For CoNi3Si8 (Pmmm), the question is which biaxial strain in the (001) plane gives a strain normal to the plane of 1.5 % within 0.1 %. It is answered with PET-MAD-S 1.6 calculations, run in UPET. Runs are possible at -2, -1, +1 and +2 %, and not at any setting in between.

The first run, at +2 %, gives -1.2 %. Here the value is too low, and a crystal that is stretched in a plane usually gets thinner across it. This points to +1 % as the next setting, which yields -0.7 %. The last step went the right way but not far enough, so the next run is at -1 %, further on. It gives 0.7 %. The last two results, joined by a straight line, reach the target at about -2.1 %. A run at -2 %, the nearest setting, gives 1.5 %. This is close enough to the target to fall within the tolerance, and the search finishes with four runs.